Question: which of 10 crystals that contain tantalum has a minimum direct gap of 0.58 eV, within 0.10 eV? We calculate the minimum direct gap with PBEsol in GPAW 26.7.0, one candidate at a time.

For every candidate, the mean nearest-neighbour distance is available from earlier calculations. They are listed below.

| candidate | mean nearest-neighbour distance (Å) |
|---|---|
| Ba2TaBiSe6 (Fm-3m) | 2.796 |
| Ta2ZnO6 (C2) | 1.884 |
| TaPO5 (P4/nmm) | 1.626 |
| Ba3Ta4Pb3S16 (C2/m) | 2.419 |
| Ba2LaTaO6 (R-3) | 2.179 |
| Li7TaAs4 (C2/c) | 2.550 |
| TaVO5 (Cmcm) | 1.811 |
| Sr2TaAlO6 (C2/m) | 2.080 |
| La2TaNbO8 (C2) | 1.978 |
| Ta2O5 (Pbam) | 1.862 |

For crystals that contain tantalum, earlier results point one way: a larger mean nearest-neighbour distance mostly comes with a smaller minimum direct gap. The choice of candidate follows this.

The first run, for Ta2ZnO6, gives 4.00 eV. The result is above the target, so we move to a larger mean nearest-neighbour distance. Ba2TaBiSe6 has 2.796 Å and gives 0.53 eV. So this is the crystal we were looking for.